For Si7Ge (Pmm2), we look for the shear strain between [100] and [010] that brings the minimum direct gap to 0.867 eV, to within 0.008 eV, using r2SCAN calculations in the unnamed plane-wave code. The available settings are limited to 0, +1.5, +3 and +4.5 %.

Run one is at +4.5 % and comes out at 0.710 eV.

Run one used an extreme setting, and its value was too low. That leaves settings on one side only, and +3 % comes next, giving 0.763 eV.

A linear estimate from the last two runs points to about +0.1 %. The closest setting we can use is 0 %, and it gives 0.871 eV.

Close enough to 0.867 eV, so no further runs are needed.